At what pressure does the lattice parameter a of CuSbS2 (R3m) reach 3.55 Å, within 0.02 Å? Calculations with SevenNet-0 in SevenNet are used to answer this. The settings open to calculation are restricted to 0, 2, 4 and 8 GPa.

A first run at 4 GPa gives 3.70 Å. The search has so far produced a value that is too high. Because pressure usually shortens the lattice parameters, it proceeds to 8 GPa, where the result is 3.56 Å. The result meets the target within the tolerance, and the search stops here, after two runs.